Calculations with PBE in SIESTA were used to find the pressure at which the density of WMoO6 (P4mm) is 5.40 g/cm³, within 0.02 g/cm³. There are no runs outside 0, 3, 6 and 9 GPa, so intermediate settings cannot be checked.

Starting at 9 GPa gives 5.73 g/cm³. Current result: too high. Pressure raises the density, so the correction points one way, and 6 GPa is the next run. It gives 5.64 g/cm³.

The last two runs, joined by a straight line, reach the target at roughly -2.0 GPa. At 0 GPa, the nearest possible setting, the result is 5.40 g/cm³. This meets the target within the tolerance. Total: three runs.